### Searching among films with (110) faces for a crystal with a chosen ionisation energy

Target for this search: an ionisation energy of 7.3 eV, within 0.1 eV, among 11 films with (110) faces. Candidates are calculated in turn with PBEsol in GPAW.

Earlier calculations already provide mean nearest-neighbour distance for all candidates, summarised in this table.

```
candidate      crystal structure    film  mean nearest-neighbour distance (Å)
CsF(110)               rock salt   4.3 Å                               2.7202
AlAs(110)            zinc blende  12.1 Å                               2.4453
ZnSiAs2(110)               I-42d   5.9 Å                               2.3530
Sc2Si2O7(110)               C2/m  10.2 Å                               1.7177
SnSiO4(110)               C222_1  15.3 Å                               1.6976
NaC(110)                I4_1/acd   7.1 Å                               1.8871
ZrO2(110)               I4_1/amd   4.2 Å                               1.9602
GeSnSeS(110)              Pmc2_1  11.7 Å                               2.4981
InCuSe2(110)               I-42d   8.2 Å                               2.4056
AlN(110)             zinc blende   9.3 Å                               1.8523
GaCuSe2(110)               I-42d   3.9 Å                               2.3491
```

Guiding the choice is a rule from earlier results for films with (110) faces: as mean nearest-neighbour distance rises, ionisation energy mostly falls.

The first candidate is InCuSe2(110), with an ionisation energy of 5.1 eV. Too low. Next is Sc2Si2O7(110), whose mean nearest-neighbour distance of 1.7177 Å is smaller, with a result of 7.3 eV. This crystal is the one that was looked for, and the search ends here.